We looked for the biaxial strain in the (0001) plane at which GaInSbP (R3m) has a volume per atom of 28.7 Å³, to within 0.1 Å³, using MACE-MPA-0 in MACE. Runs were only possible at -1.5, -0.75, 0, +0.75 and +1.5 %.

We started at 0 %, which gave 28.0 Å³. Because stretching a crystal usually gives it more volume and the last result was too low, the next setting followed directly: +0.75 %. Its run gave 28.3 Å³. The last two runs, joined by a straight line, pointed to about +1.75 %. The next run was at +1.5 %, the nearest available setting, and gave 28.6 Å³. That result met the target of 28.7 Å³, and no further runs were made.